Targeting a specified volume per atom in NbFeSb (half-Heusler) through control of share of Sb replaced by As

Calculations with revTPSS, performed in VASP, are used to determine the share of Sb replaced by As at which the volume per atom of NbFeSb (half-Heusler) equals 15.68 Å³ to within 0.10 Å³. Calculations are available only at the following settings: 0, 25, 50, 75 and 100 %.

The first run, at 50 %, gives 16.16 Å³. This is above the target, and a single run does not show in which direction to move. A second run is therefore made at 75 %, giving 15.63 Å³. With this result inside the tolerance, the search is complete after two runs.